We look for the pressure at which In2TeS (R-3m) has a density of 6.182 g/cm³, within 0.009 g/cm³, using PBE in VASP 6.6.1. Runs are possible only at the following settings: 0, 0.5, 1 and 1.5 GPa.

Starting at 0.5 GPa, we get 6.067 g/cm³.

So far the result is too low, and pressure raises the density. That points to 1 GPa as the next setting. It gives 6.126 g/cm³.

A straight line through the last two runs reaches the target at about 1.47 GPa. The nearest available setting is 1.5 GPa, which gives 6.184 g/cm³.

This result is close enough to 6.182 g/cm³, so we stop here.